**Looking among crystals of four elements for a given Young's modulus**

I go through 15 crystals of four elements one by one, calculating the Young's modulus with PET-MAD-S 1.6 in UPET 0.3.1, until one is within 10 GPa of 91 GPa. Table of volume per atom for the candidates, taken from earlier calculations:

| candidate | structure | volume per atom (Å³) |
|---|---|---|
| ZrNb3WC5 | R3m | 11.41 |
| K2ZrWS6 | P4/mmm | 23.30 |
| Al3Ga2InSb6 | P31m | 30.14 |
| Na2VBiO6 | R3 | 12.70 |
| Cs2CdPbF6 | R-3m | 20.01 |
| ZrHf5C2N4 | Cmmm | 12.03 |
| CsKMg2F6 | Fm-3m | 13.76 |
| CsYCdN2 | P-4m2 | 24.94 |
| CaCuAuSn2 | P2/c | 22.84 |
| BaSrLi2Br6 | P4/mmm | 27.02 |
| Al3InSbP3 | Pmm2 | 23.84 |
| Zr4HfNb2N7 | C2/m | 11.72 |
| ScAlIn2N4 | I-42m | 13.90 |
| Ca12AsP3N4 | Pm | 20.92 |
| ZrSnSe2S2 | Cm | 25.50 |

I go by a trend from earlier results for crystals of four elements: the ones with a larger volume per atom mostly have a lower Young's modulus. Run 1 is ZrSnSe2S2, giving 58 GPa. That is below the target. I move to a smaller volume per atom and take Al3InSbP3 (23.84 Å³), which gives 91 GPa. This is the crystal sought. Search finished after two runs.